## Reaching a chosen band gap in NaHO (Cmcm) by adjusting the pressure

Using VASP at the PBE level, we search for the pressure that brings the band gap of NaHO (Cmcm) to 3.805 eV within 0.050 eV. Within this study, simulations are restricted to 0, 1.5, 3 and 6 GPa.

Initially, at 0 GPa, the value is 2.850 eV. Here the first setting, taken from one end of the range, gave too low a result. Consequently, the search moves to 3 GPa, which gives 3.226 eV. A straight line through the last two runs reaches the target near 7.6 GPa. The nearest available setting, 6 GPa, gives 3.830 eV. This value is within the tolerance, and the search stops here after three runs.